At which biaxial strain in the (0001) plane does the mean nearest-neighbour distance of In4CdP4S (R3m) reach 2.5219 Å, within 0.0020 Å? This section answers the question with r2SCAN calculations in VASP 6.6.1. The runs can only be made at the following settings: -1, 0, +1 and +2 %.

We start at 0 %. This gives 2.5332 Å. To correct a value that is too high, we use the fact that stretching a crystal usually moves its atoms apart. This leads to -1 %, and the run gives 2.5230 Å. With this result close enough to 2.5219 Å, the search ends after two runs.